Task: among 9 crystals that contain zinc, find one whose effective hole mass is 0.209 mₑ, within 0.009 mₑ. Candidates are computed one after another. We use PBEsol in SIESTA. The crystal structures were relaxed beforehand with HSE06.

The table gives the band gap for each candidate. These values come from earlier calculations.

```
candidate      structure  band gap (eV)
Zn2AlAgSe4         I-42m          1.121
ZnSiN2            Pna2_1          3.601
MgZnSe2            I-42d          1.996
ZnAg2SiTe4           I-4          0.717
ZnCu2GeS4           Ama2          0.591
Zn4AlGaAg2Se8       Amm2          0.907
Zn2GaAgSe4         I-42m          0.740
MgZn2CdS4          I-42m          2.096
Zn4CdSe3S2           R3m          1.310
```

The choice rests on earlier results for crystals that contain zinc. There, a larger band gap mostly comes with a larger effective hole mass.

The search begins with MgZnSe2. It gives 0.357 mₑ. The value is too high. We choose Zn4CdSe3S2, whose band gap is smaller, at 1.310 eV. It returns 0.268 mₑ. The last two results define a straight line. It reaches the target at a band gap of roughly 0.855 eV. The nearest candidate left is Zn4AlGaAg2Se8, at 0.907 eV, which gives 0.252 mₑ. The result lies above the target. So we move to a smaller band gap. Zn2GaAgSe4, with 0.740 eV, gives 0.208 mₑ. That is the crystal we wanted. The search took four runs.